### Finding the biaxial strain in the (001) plane that gives ScH2 (fluorite) a target minimum optical phonon frequency

I look for the biaxial strain in the (001) plane at which the minimum optical phonon frequency of ScH2 (fluorite) comes to 1008.42 cm⁻¹, within 3.00 cm⁻¹, using r2SCAN in GPAW 26.7.0. Runs were possible only at 0, +1, +2 and +3 %, so the answer is limited to these settings.

Starting at +2 %, I get 968.75 cm⁻¹.

The result lies below the target, but the direction is not yet clear from one run, so I try +3 %. That gives 948.02 cm⁻¹.

The last two runs, joined by a straight line, point to about +0.1 %. I take 0 % as the nearest setting and obtain 1006.53 cm⁻¹.

This result is within the tolerance, which ends the search after three runs.

The following table gives every run from the steps above, listed in the order I ran them.

```
strain (%)  min. optical phonon at Γ (cm⁻¹)
2                                    968.75
3                                    948.02
0                                   1006.53
```